### Search among crystals of four elements for a given Debye temperature

Which of the 11 crystals of four elements reaches a Debye temperature of 535.49 K, within 10.00 K? To answer this, PET-OMat-S calculations in UPET 0.3.1 are run for one candidate at a time. Known in advance, the mean atomic mass of the candidates is shown below.

```
candidate    structure  mean atomic mass (u)
AlGaBAs3          P3m1                    55
CrAlMoC         P6_3mc                    47
CaMgAsI           Pmm2                    67
TiTaNb2O8           Cm                    45
AlIn2SbAs2          Cm                    88
Sc2FeBiO6           Cm                    45
Sc2ZrHf5N2        Amm2                   110
CuAuPdSn          Pmm2                   121
Mg2Co3Ni3C2       Pmmm                    43
In4SbP2N         P-4m2                    82
Nb2CoCuSn2        P3m1                    91
```

In earlier results for crystals of four elements, the Debye temperature is mostly lower where the mean atomic mass is higher. This is used to choose the next candidate.

The first candidate is Sc2ZrHf5N2, with a Debye temperature of 317.34 K. Since the result is below the target, the next candidate has a lower mean atomic mass. The choice is AlGaBAs3 (55 u), which gives 384.54 K. Too low. Next comes Mg2Co3Ni3C2, whose mean atomic mass is lower, at 43 u, and its result is 539.48 K. That value lies close enough to 535.49 K, and this crystal ends the search after three runs.